## Finding the biaxial strain in the (001) plane that gives LiHO (P4/nmm) a chosen mean nearest-neighbour distance

The aim is to find the biaxial strain in the (001) plane that gives LiHO (P4/nmm) a mean nearest-neighbour distance of 1.298 Å, to within 0.001 Å. Runs with LDA in Quantum ESPRESSO settle the question. Runs are available only at the following settings: -2, -1, 0, +1 and +2 %.

At 0 %, the starting point, the result is 1.292 Å. Going to +1 % is the natural next step, because the value is too low and stretching a crystal usually moves its atoms apart. The run at +1 % gives 1.295 Å. A linear estimate from the last two runs points to about +2.0 %. The run is made at +2 %, the nearest available setting, and yields 1.298 Å. This result is close enough to the target of 1.298 Å, and the search stops after three runs.